We want to know at which thickness of a film with (010) faces the work function of TiPtSi (Pnma) comes to 4.632 eV, give or take 0.010 eV. The calculations were done with r2SCAN in the unnamed code. Keep in mind that we can run it at 3.8, 5.7, 7.6 and 9.5 Å, and at no other setting.

The first run was at 3.8 Å, with a result of 4.473 eV. The first run was at one end of the available settings, and its result came out too low. That leaves only the settings on one side, so the next run used 5.7 Å, which gives 4.635 eV. That meets the target within the tolerance, so there was no need to go further. In all, the search used two runs.